Screening crystals that contain titanium for a given density

Which of 9 crystals that contain titanium has a density of 7.06 g/cm³, within 0.10 g/cm³? We answer this by calculating the density of one candidate after another with MACE-MPA-0+D3(BJ) in MACE 0.3.16. For each candidate, the mean atomic mass is available in advance, as listed below.

```
candidate	structure	mean atomic mass (u)
HfTi3O8	C222	38
HfTi2GeO8	Imm2	40
Ti2SiGeN4O2	P1	28
Mg4TiSiO8	F-43m	22
BaSrTi2O6	R3m	42
HfTiO4	P2_12_12	48
Zr3TiSe2O6	Pm	48
TiSi3O8	Immm	22
Zr2TiSi3O12	P2	28
```

Earlier results for crystals that contain titanium link a higher mean atomic mass to a higher density in most cases, and the candidates are chosen accordingly. BaSrTi2O6 is calculated first and gives a density of 5.50 g/cm³. Since the result falls short of the target, the next candidate has a higher mean atomic mass. This is HfTiO4 (48 u), which gives 7.11 g/cm³. This matches the target of 7.06 g/cm³, so the search ends with this crystal.